Among 15 crystals with the cubic perovskite structure, we look for one whose lattice parameter a equals 4.72 Å within 0.06 Å. VASP calculates the lattice parameter a at the PBE level for one candidate at a time. The mean atomic mass is known beforehand for each candidate:

| candidate | mean atomic mass (u) |
|---|---|
| CoCuBr3 | 72.44 |
| SrHfO3 | 62.82 |
| BaAgF3 | 60.44 |
| NaBeF3 | 17.80 |
| MnCrSe3 | 68.77 |
| CdCuI3 | 111.33 |
| SrTiO3 | 36.70 |
| InWSe3 | 107.11 |
| BaMoO3 | 56.26 |
| PbZrO3 | 69.28 |
| LaNbF3 | 57.76 |
| KEuCu3 | 76.34 |
| SrZrO3 | 45.37 |
| CsCrBr3 | 84.92 |
| GaTlSe3 | 102.20 |

Within crystals with the cubic perovskite structure, a higher mean atomic mass mostly means a larger lattice parameter a, as earlier results show. This trend steers the selection.

Starting with NaBeF3, we obtain 3.56 Å.

Too low. The next choice is MnCrSe3, with a higher mean atomic mass of 68.77 u, and it returns 4.76 Å.

That result matches the target within the tolerance, and this crystal is the one the search looks for.